Which strain along [111] under uniaxial stress gives Co3Au (Cu3Au type) a Fermi velocity of 3.42 ×10⁵ m/s within 0.01 ×10⁵ m/s? Calculations with optB88-vdW in VASP answer this. The crystal structures had been relaxed with PBEsol before these calculations. Calculations are available only at 0, +1.5, +3 and +4.5 %.

A first calculation at 0 % returns 3.49 ×10⁵ m/s. Too high a value from the first run, made at the outermost setting, leaves one side to search. Running +3 % next yields 3.33 ×10⁵ m/s. The last two runs, joined by a straight line, point to about +1.3 %. At +1.5 %, the nearest setting available, the result is 3.42 ×10⁵ m/s. That matches the target of 3.42 ×10⁵ m/s within the tolerance, and the search stops here.